Shear strain between [11-20] and [0001] as a handle on the minimum direct gap of Ga3AsP2 (P3m1)

I looked for the shear strain between [11-20] and [0001] that brings the minimum direct gap of Ga3AsP2 (P3m1) to 1.09 eV, within 0.01 eV, using PBEsol in VASP. Only 0, +1.5, +3 and +4.5 % are available as settings for the runs, so intermediate values can't be checked directly.

The first setting tried is 0 %, which gives 1.19 eV.
Since the first run used an extreme setting and its value was too high, the search can only move one way from there. The next run, with +1.5 %, gave 1.17 eV.
That moved the right way but not far enough, so the next run is further on, at +3 %. It gives 1.13 eV.
A straight line through the last two runs hits the target at about +4.5 %. The nearest setting available is +4.5 %, which gives 1.08 eV.
That sits within the tolerance of the target, so no further runs are needed. Total: four runs.